Calculations with PBEsol, performed with VASP, are used to establish at which pressure the lattice parameter c of Al3InAs2P2 (R3m) comes to 78.3073 Å within 0.0600 Å. The settings open to calculation are restricted to 0, 1, 2 and 4 GPa.

At 0 GPa, the first run yields 78.6134 Å. The value obtained so far is too high. Since pressure usually shortens the lattice parameters, the next run is made at 2 GPa, which gives 77.9500 Å.

A straight line drawn through the last two points meets the target at about 0.9 GPa. The next run is carried out at the nearest available setting, 1 GPa, with the result 78.2724 Å. This value lies within the tolerance of the target, so the search is concluded after three runs.